The search covers 8 crystals that contain indium. The goal is a transverse speed of sound of 2.11 km/s, within 0.07 km/s. Each candidate is calculated in turn with PBEsol in VASP.

For each candidate, the mean nearest-neighbour distance is already known from earlier calculations. The values follow.

```
candidate	mean nearest-neighbour distance (Å)
AlGaInN3 (P2_1)	1.94
Ga2In3As5 (Imm2)	2.51
AlIn3N4 (Pmm2)	2.02
ScInN2 (R3m)	2.10
AlIn2F9 (P-3m1)	1.92
InAuS2 (R-3m)	2.35
InTlI2 (P4/mmm)	3.56
In4SbP3 (P-43m)	2.60
```

Earlier results on crystals that contain indium give a trend. Where the mean nearest-neighbour distance is larger, the transverse speed of sound is mostly lower. The choice of candidate follows it.

The search starts with AlGaInN3, whose transverse speed of sound is 3.97 km/s. The result is above the target, so a crystal with a larger mean nearest-neighbour distance comes next. This is Ga2In3As5, with 2.51 Å. Its result is 2.39 km/s. The linear estimate from the last two results is a mean nearest-neighbour distance of about 2.61 Å. Among the remaining candidates, In4SbP3 is nearest, with 2.60 Å. The result is 2.32 km/s. That is too high. The next candidate has a larger mean nearest-neighbour distance. It is InTlI2, at 3.56 Å, and it gives 1.18 km/s. After four runs, the search stops here. The wanted crystal should have a mean nearest-neighbour distance from 2.60 Å to 3.56 Å. This follows from the results so far and the search rule. No remaining candidate lies in that window. The closest result was for In4SbP3, with 2.32 km/s.